We sought the biaxial strain in the (0001) plane at which the band gap of W2MoS6 (P3m1) reaches 0.921 eV, within 0.020 eV. The band gap was calculated with LDA in GPAW 26.7.0. Only -3, -1.5, 0 and +1.5 % are available as settings for the runs.

We started at −1.5 %. This gives 0.835 eV.

The value is too low, and one run does not show which way to go. A run at 0 % gives 0.773 eV.

The linear estimate is −3.6 %. The nearest setting we can use is −3 %. It gives 0.924 eV.

This is within the tolerance, and the search ends.